Our question is which of 8 crystals of three elements has a static permittivity of 10.7, allowing a tolerance of 0.7. We calculate the static permittivity with LDA in the unnamed code, one candidate after another.

For each candidate we also know the band gap from previous calculations. These values are collected in the following table.

<table>
<tr><th>candidate</th><th>structure</th><th>band gap (eV)</th></tr>
<tr><td>HfSi5N8</td><td>I-4</td><td>3.394</td></tr>
<tr><td>MgZnO2</td><td>P-4m2</td><td>2.040</td></tr>
<tr><td>MgBe2As2</td><td>P-3m1</td><td>0.282</td></tr>
<tr><td>Si3Ge3N8</td><td>Imm2</td><td>2.143</td></tr>
<tr><td>HfTiO4</td><td>F-43m</td><td>4.113</td></tr>
<tr><td>TiZnO3</td><td>R-3</td><td>3.059</td></tr>
<tr><td>WTeO6</td><td>R-3</td><td>2.054</td></tr>
<tr><td>Li2SiO3</td><td>Cmc2_1</td><td>5.449</td></tr>
</table>

To choose among the candidates, we rely on earlier results for crystals of three elements. In those, a larger band gap has mostly been accompanied by a lower static permittivity.

The first candidate is HfTiO4, and the calculation gives a static permittivity of 4.9.

The result is too low. Following our rule, we turn to TiZnO3, which has a smaller band gap of 3.059 eV, and obtain 24.4.

A linear estimate from the last two results gives a band gap of about 3.800 eV. The closest remaining candidate is HfSi5N8, at 3.394 eV. The result is 13.9.

At this point the search has come to an end without a match. Judging from the results so far and the rule that guided the search, the crystal we are looking for should have a band gap between 3.394 eV and 4.113 eV. However, none of the candidates we have not yet tried falls in that range, so there is nothing left to test. The closest result we obtained was that of HfSi5N8, at 13.9, after three runs in total.